Reaching a target band gap in Zn2SeS (R3m) by varying the strain along [0001] under uniaxial stress

The question: at which strain along [0001] under uniaxial stress does the band gap of Zn2SeS (R3m) reach 1.392 eV, within 0.008 eV? Calculations with PBEsol in VASP answer it. Runs are available only at -0.8, 0, +0.8 and +1.6 %.

The starting point is 0 %. There the value is 1.416 eV.

Too high so far. We cannot yet tell which way to move. The second run, at +1.6 %, yields 1.329 eV.

The last two runs define a straight line. That line hits the target at roughly +0.44 %. The run at +0.8 %, the nearest setting, gives 1.375 eV.

Consider the neighbours 0 % and +0.8 %. One result lies below 1.392 eV, the other above. Both lie outside the tolerance. The closer of the two is +0.8 %, at 1.375 eV. Drawing a straight line between them gives about +0.47 % for the target.